Goal: find which of 15 crystals of space group R3m has a minimum direct gap of 1.262 eV, within 0.060 eV. We calculate the minimum direct gap one candidate at a time with HSE06 in VASP. The crystal structures were relaxed beforehand with r2SCAN+D3(BJ).

The mean atomic mass of each candidate is already known:

| candidate | mean atomic mass (u) |
|---|---|
| MoSeS | 68.99 |
| ScSbSe3 | 80.73 |
| Bi3SbTe6 | 151.43 |
| ZnHgSe2 | 105.98 |
| Bi4Te3O3 | 126.67 |
| GaInSeS | 73.89 |
| BiSbTe2Se | 132.98 |
| Sb2Te2Se | 115.54 |
| Bi4Te3S3 | 131.49 |
| Sb2TeSeS | 96.43 |
| WMo3Se4S4 | 76.32 |
| ZnIn2S4 | 60.47 |
| SnPbAs2 | 118.94 |
| InSbTe2Se | 114.15 |
| MoTeS | 85.20 |

The choice is guided by earlier results for crystals of space group R3m, where a higher mean atomic mass mostly came with a smaller minimum direct gap. Starting with WMo3Se4S4: 2.017 eV. Since the value exceeds the target, the next candidate is InSbTe2Se, whose mean atomic mass is higher at 114.15 u. Its result is 0.579 eV. Going by a linear estimate, the target sits at a mean atomic mass of about 96.18 u. We ran Sb2TeSeS (96.43 u), the closest left, and got 0.956 eV. The linear estimate points to a mean atomic mass of about 82.05 u. Closest among the rest is ScSbSe3, with 80.73 u. Result: 1.267 eV. That settles it: this is the crystal we were looking for.